Finding the number of layers at which MoTe2 (P6_3/mmc) reaches a given electron affinity

At what number of layers does the electron affinity of MoTe2 (P6_3/mmc) reach 4.084 eV, to within 0.010 eV? We answer this with calculations using rev-vdW-DF2 in Quantum ESPRESSO 7.5. Runs are available only at 1, 2, 3 and 4 layers, and no intermediate settings may be used.

The first run, at 1 layer, gives 3.933 eV. The value from the first run, made at an extreme setting, is too low. Because no setting lies further out on that side, the search must turn toward the others, and the next run, with 2 layers, gives 4.084 eV. The result lies within the tolerance, and the search for 4.084 eV is complete after two runs.